The aim is to find which of 13 crystals of space group P6_3/mmc has a net spin moment per atom of 0.479 μB within 0.070 μB. Calculations with PBE+U in VASP 6.6.1 treat the candidates one after the other. We list the volume per atom of all candidates, taken from earlier calculations, in the table below.

| candidate | volume per atom (Å³) |
|---|---|
| CrAlCd4O7 | 13.92 |
| AlGaCo4O7 | 11.37 |
| ScMn4AlO7 | 12.71 |
| Ba3NiOs2O9 | 13.86 |
| Eu4Mg3Ga2Sn3 | 28.02 |
| InFeCo4O7 | 12.33 |
| GaCd4FeO7 | 14.38 |
| CsK2Co2F9 | 16.94 |
| Gd3Ni7B2 | 13.58 |
| Mg4AlFeO7 | 11.31 |
| GdPd9P5 | 16.98 |
| Sr3LaV2O9 | 14.78 |
| Ni2AgAuO4 | 12.00 |

For crystals of space group P6_3/mmc, a larger volume per atom mostly goes with a larger net spin moment per atom in earlier results. We use this trend to choose the next candidate.

The first candidate is Sr3LaV2O9, whose net spin moment per atom comes out at 0.067 μB.

The value falls short of the target. We therefore choose GdPd9P5, whose volume per atom is larger at 16.98 Å³, and obtain 0.486 μB.

GdPd9P5 gives 0.486 μB, within the tolerance, so the search stops here after two runs.